Finding the pressure that gives SrCl2 (fluorite) a target Poisson's ratio

For SrCl2 (fluorite), we look for the pressure that gives a Poisson's ratio of 0.3281 within 0.0007, using PBEsol calculations in VASP 6.6.1. We restrict the calculations to the settings 0, 0.5, 1 and 1.5 GPa, since the setup admits no others.

The first run, at 1.5 GPa, gives 0.3408. The value from the first run is too high. That run used an extreme setting, so the search moves to the one side left open and tries 1 GPa. The result is 0.3367. A linear estimate from the last two runs places the target near -0.05 GPa. We run at 0 GPa, the closest setting available, and obtain 0.3277. This is close enough to the target of 0.3281, and the protocol ends after three runs.